Runs with r2SCAN in the unnamed code determine at which biaxial strain in the (001) plane the volume per atom of HfO2 (Pnma) comes to 9.85 Å³, within 0.03 Å³. Calculations are available only at -2.4, -1.2, 0, +1.2 and +2.4 %.

Starting at 0 %, the result is 9.91 Å³.

As the value is too high and stretching a crystal usually gives it more volume, the next run uses −2.4 %. The result is 9.63 Å³.

Since the target falls between the runs at −2.4 % and 0 %, the next run is at −1.2 %, giving 9.77 Å³.

No available setting reaches the target of 9.85 Å³ within tolerance. The results for the neighbouring settings −1.2 % and 0 % bracket it, but neither is close enough. The closest is 0 %, with 9.91 Å³, and a straight line between the two results reaches the target at about −0.5 %.

All runs so far, in chronological order:

| strain (%) | volume per atom (Å³) |
|---|---|
| 0 | 9.91 |
| −2.4 | 9.63 |
| −1.2 | 9.77 |